The question is which of 11 crystals that contain magnesium has a bulk modulus of 77.63 GPa, to within 4.00 GPa. We answer it with PBE calculations in VASP, one candidate at a time. For each candidate, the formation energy is known from earlier calculations and appears in the table below.

```
candidate,structure,formation energy (eV/atom)
MgSc3Ag4,Im-3m,-0.2536
MgCdS2,R3m,-1.0217
MgBeO2,Cm,-2.5627
Mg2ZnTe2S,P3m1,-0.7536
Mg3ZnTeS3,Amm2,-1.1198
MgPbO3,R3c,-1.6197
MgSiN2,P3m1,-0.8305
MgIn4CdO8,F-43m,-1.6619
PrMgCd2,Heusler,-0.3230
MgZn3TeS3,Amm2,-0.8354
Mg3ZnO4,Cmmm,-2.3741
```

In earlier results for crystals that contain magnesium, the bulk modulus is mostly lower where the formation energy is higher. This guides which candidate we examine next.

Starting with MgSiN2, we find a bulk modulus of 149.84 GPa. The value exceeds the target, and we choose MgSc3Ag4, whose formation energy is higher at −0.2536 eV/atom. It gives 75.32 GPa. This crystal meets the requirement, and no further candidates need checking.